Search for a target maximum zone-centre phonon frequency without LO shift among crystals of space group P-6m2 that contain sulfur

Which of 9 crystals of space group P-6m2 that contain sulfur has a maximum zone-centre phonon frequency without LO shift of 375.5 cm⁻¹, within 9.0 cm⁻¹? The maximum zone-centre phonon frequency without LO shift is calculated with PBEsol in Quantum ESPRESSO, one candidate at a time. The table lists the known mean atomic mass of every candidate.

| candidate | mean atomic mass (u) |
|---|---|
| Ba3SeS2 | 92.5 |
| Co2SO | 41.5 |
| AlGaIn2S6 | 51.9 |
| Y2Se2S | 73.6 |
| Na3LiS4 | 25.5 |
| Ca3SeS2 | 43.9 |
| V2SiS2N2 | 31.7 |
| MgPbSeS | 85.6 |
| Cd2SeS | 84.0 |

Earlier results for crystals of space group P-6m2 that contain sulfur show that those with a higher mean atomic mass mostly have a lower maximum zone-centre phonon frequency without LO shift. This trend guided the choice of candidates.

The search starts with Cd2SeS, which gives 211.5 cm⁻¹. With the value too low, the next candidate is AlGaIn2S6, with a lower mean atomic mass (51.9 u). It yields 443.9 cm⁻¹. With the value too high, the next candidate is Y2Se2S, with a higher mean atomic mass (73.6 u). It yields 379.8 cm⁻¹. This is the crystal sought. The search took three runs.